To find the pressure at which GaP (R-3m) has a band gap of 0.938 eV within 0.010 eV, runs at several settings are calculated with r2SCAN+D3(BJ) in GPAW 26.7.0. Calculations are available only at 0, 4, 8 and 12 GPa.

The calculation at 0 GPa, the first in the series, gives 1.015 eV. The search began at the end of the range of settings, where the result came out too high. This leaves settings on one side only. With 8 GPa the calculation gives 0.907 eV. A linear estimate from the two latest runs gives about 5.7 GPa. Running at 4 GPa, the closest available setting, yields 0.965 eV. Since 4 GPa and 8 GPa are neighbouring settings whose results bracket the target of 0.938 eV, and neither is within the tolerance, no setting fits. The best available is 4 GPa, giving 0.965 eV. Joining the two results by a straight line suggests about 5.9 GPa.